The question addressed was at what biaxial strain in the (11-20) plane the mean nearest-neighbour distance of AlInSbP (P3m1) would be 2.536 Å, with a tolerance of 0.003 Å. It was answered by a series of rev-vdW-DF2 calculations in CP2K. Runs were possible only at the following settings: -3, -2, -1 and 0 %.

The first run, at -1 %, gave 2.566 Å. The current value was too high, and because stretching a crystal usually moves its atoms apart, the search turned to the side this implied. At -3 % the result was 2.534 Å. This met the target of 2.536 Å within the tolerance, and no further runs were made. Interpolated between the runs, a value of exactly 2.536 Å corresponded to about -2.87 %.